Looking among films with (110) faces for one with a given work function

The question is which of 10 films with (110) faces has a work function of 3.635 eV, within 0.040 eV. The work function is calculated for one candidate at a time with PBEsol in VASP.

The candidates and their mean nearest-neighbour distances, as obtained in earlier calculations, are as follows:

\begin{tabular}{lrrr}
\hline
candidate & crystal structure & film & mean nearest-neighbour distance (Å) \\
\hline
NbAlRu2(110) & Heusler & 6.5 Å & 2.5856 \\
YRh(110) & CsCl type & 14.4 Å & 2.8653 \\
LiPd2Bi(110) & P4/mmm & 7.2 Å & 2.7111 \\
LiInSn(110) & half-Heusler & 9.4 Å & 2.8651 \\
AlCu(110) & P4/mmm & 18.0 Å & 2.5619 \\
WP(110) & I4\_1md & 3.4 Å & 2.3825 \\
NiPtSiGe(110) & P4mm & 7.1 Å & 2.3598 \\
MnFeCo2(110) & – & 8 Å, Mn at the surface & 2.3766 \\
CdCoIrSi(110) & P4mm & 8.0 Å & 2.4430 \\
TaAlOs2(110) & Heusler & 4.4 Å & 2.5453 \\
\hline
\end{tabular}

The choice of candidates is guided by earlier results for films with (110) faces, in which a larger mean nearest-neighbour distance has mostly gone together with a smaller work function.

For the first candidate, WP(110), the calculated work function is 4.570 eV.

As the result lies above the target, the search continues with LiPd2Bi(110), where the mean nearest-neighbour distance is larger at 2.7111 Å, and obtains 4.312 eV.

That is too high, so the next candidate should have a mean nearest-neighbour distance that is larger: YRh(110), with 2.8653 Å. It gives 3.630 eV.

Since this meets the target value 3.635 eV, the search is finished.